# Searching crystals that contain platinum for a wanted density

This search covers 11 crystals that contain platinum. The goal is a density of 15.181 g/cm³, within 0.200 g/cm³. Candidates are calculated one at a time with MACE-MPA-0 in MACE. We already have the mean atomic mass of each candidate. The table shows these values.

| candidate | structure | mean atomic mass (u) |
|---|---|---|
| Pt7Sb | Fm-3m | 186 |
| GaCu6Pt | P4/mmm | 81 |
| AgPt | P3m1 | 151 |
| Ni5Pt | P2/m | 81 |
| Pt3IrSi2Ge2 | Pm | 122 |
| Pt4Si3Ge | Pm | 117 |
| Fe2PtPb | F-43m | 128 |
| PdPtSiGe | P2_1/m | 101 |
| MnFeNi2PdPt3 | Amm2 | 115 |
| PtRh2 | R32 | 134 |
| Hf3Pt | Pm-3n | 183 |

Earlier data on crystals that contain platinum help here. In these, the density is mostly higher where the mean atomic mass is higher. This tells us which candidate to try. The first candidate is PdPtSiGe. Its density comes out as 10.580 g/cm³. The last result is too low. We therefore try AgPt, whose mean atomic mass of 151 u is higher. This gives 15.145 g/cm³. This is the crystal we were looking for. The search stops here.